At which strain along [100] under uniaxial stress does the volume per atom of NiIrRu2 (Pmm2) reach 13.384 Å³, to within 0.004 Å³? We answer this with PBE calculations in SIESTA. Only the settings 0, +0.5, +1 and +1.5 % are available for runs.

Our first run is at 0 %. It yields 13.357 Å³. Our value is too low. It is known that stretching a crystal usually gives it more volume. Following that, we try +1 % and obtain 13.415 Å³.

A straight line through the last two runs reaches the target at about +0.47 %. The nearest available setting is +0.5 %, which gives 13.385 Å³. This is within the tolerance, so the search ends here.